Among 14 crystals that contain barium, the one with a band gap of 2.3 eV, within 0.2 eV, is sought. The band gap is calculated for one candidate at a time, with PBE in FLEUR MaX-R8.1. Before these calculations, the structures had been relaxed with PBEsol. Known values of mean atomic mass are given for all candidates in the following table.

```
candidate  structure  mean atomic mass (u)
BaLi2S2        P-3m1                 43.07
BaGe            Cmcm                104.98
Ba4BiSb         I4mm                146.68
BaAgTeF       P4/nmm                 97.95
BaLu2Ti        P-6m2                133.78
Ba2PbO4       I4/mmm                 77.98
BaSnS3      P6_3/mmc                 70.44
Ba2ZnMoO6      Fm-3m                 53.20
Ba2ScNbO6      Fm-3m                 50.85
BaCaF4          R-3m                 42.23
BaHfZn2       P4/mmm                111.65
BaSi2           R-3m                 64.50
BaSrHf2O6      I-42m                 67.79
BaSrIN           R3m                 91.46
```

For crystals that contain barium, earlier results indicate that a higher mean atomic mass mostly goes with a smaller band gap. The candidates are chosen with this in mind. First, Ba4BiSb is calculated. The result is 0.0 eV. Too low a value is found. Next comes BaHfZn2, whose mean atomic mass is lower, at 111.65 u. The result is 0.0 eV. The value is too low. The next candidate, BaSnS3, has a lower mean atomic mass (70.44 u). For it, 0.4 eV is obtained. This is too low. So a crystal with a lower mean atomic mass is taken next: BaCaF4, with 42.23 u. It gives 6.6 eV. By a linear estimate, a mean atomic mass of about 61.80 u is needed. The closest remaining candidate is BaSi2 (64.50 u). The result is 0.0 eV. The target is placed at a mean atomic mass of about 56.74 u by a straight line. The nearest candidate left is Ba2ZnMoO6, with 53.20 u. It gives 2.3 eV. The crystal sought has therefore been found.